This search looks for the pressure that brings the change in volume per atom of Cd3Ge3B2C2 (P-6m2) to -3.9 % within 0.2 %, using SevenNet with SevenNet-l3i5. The settings available for a run are 1.5, 3, 4.5 and 6 GPa, and nothing in between.

The first run, at 6 GPa, gives -4.6 %. With the first run at the end of the range already too low, every remaining candidate lies on one side. The workflow picks 4.5 GPa and obtains -3.5 %. Between 4.5 GPa and 6 GPa, two adjacent settings, the result crosses -3.9 %, but neither lands within the tolerance. The nearest result is -3.5 %, from 4.5 GPa. Interpolating linearly between them gives an estimate of about 5.0 GPa.